## Screening single layers for a target electron affinity

The goal is an electron affinity of 6.225 eV, within 0.100 eV, among 12 single layers. The candidates are calculated one by one with rev-vdW-DF2 in Quantum ESPRESSO 7.5.

The table below collects the band gap for every candidate, taken from earlier calculations.

```json
[
  {"candidate": "Ga2SeS", "band gap (eV)": 2.099},
  {"candidate": "Ga5InTe6", "band gap (eV)": 1.296},
  {"candidate": "NiPtO4", "band gap (eV)": 0.630},
  {"candidate": "GeSnPCl", "band gap (eV)": 1.123},
  {"candidate": "TiS2", "band gap (eV)": 0.744},
  {"candidate": "GeSnO2", "band gap (eV)": 1.779},
  {"candidate": "NiO2", "band gap (eV)": 1.340},
  {"candidate": "AlTe", "band gap (eV)": 1.861},
  {"candidate": "WBr2O2", "band gap (eV)": 0.653},
  {"candidate": "SrBiS2F", "band gap (eV)": 0.846},
  {"candidate": "AlPN2", "band gap (eV)": 1.716},
  {"candidate": "PbC2O4", "band gap (eV)": 3.034}
]
```

Since earlier results for single layers show that those with a larger band gap mostly have a smaller electron affinity, we let the band gap guide which candidate comes next.

A first calculation for AlTe gives an electron affinity of 3.313 eV.

Below target. A candidate with a smaller band gap is taken: NiPtO4, band gap = 0.630 eV, giving 6.939 eV.

The linear estimate from the last two results is a band gap of about 0.872 eV, so we take SrBiS2F, whose band gap of 0.846 eV is nearest among those left. It gives 4.557 eV.

Fitting a straight line through the two most recent results gives a band gap of about 0.695 eV, and the nearest remaining candidate, WBr2O2 at 0.653 eV, yields 6.266 eV.

Since the result agrees with the target value, 6.225 eV, within the tolerance, this is the crystal we wanted.